Which of 12 crystals of three elements has an effective electron mass of 0.270 mₑ, within 0.030 mₑ? We compute the effective electron mass one candidate at a time with PBEsol in Quantum ESPRESSO.

The table lists the minimum direct gap of each candidate, taken from earlier calculations.

| candidate | structure | minimum direct gap (eV) |
|---|---|---|
| Y2Br3N | Ibam | 2.85 |
| SrCa3O4 | R-3m | 3.65 |
| Ti2N2O | Cmc2_1 | 2.18 |
| MoPbO4 | I4_1/a | 2.69 |
| SrAsH | R3m | 1.49 |
| Mg2Ge3O8 | C2/m | 3.60 |
| ZnAl2S4 | spinel | 2.39 |
| LiYO2 | I4_1/amd | 4.36 |
| LiYS2 | R-3m | 2.80 |
| RbAgI2 | P-3m1 | 2.20 |
| PbPN3 | Amm2 | 0.36 |
| Mg2CdN2 | P-3m1 | 0.83 |

The choice is guided by earlier results for crystals of three elements: where the minimum direct gap is larger, the effective electron mass is mostly larger.

1. The search begins with LiYO2, at 0.477 mₑ.
2. Too high. Next is SrCa3O4, with the smaller minimum direct gap of 3.65 eV, giving 0.545 mₑ.
3. SrCa3O4 took the value further from the target despite its minimum direct gap, so the rule of thumb has limits here. We continue. Since the value is too high, we pick MoPbO4 with its smaller minimum direct gap (2.69 eV) and obtain 0.961 mₑ.
4. With MoPbO4, the value went the wrong way, which shows that the minimum direct gap is not the only factor. We go on. Since the value is too high, we pick PbPN3 with its smaller minimum direct gap (0.36 eV) and obtain 0.268 mₑ.

That is within tolerance. This crystal is the one looked for, and the search ends.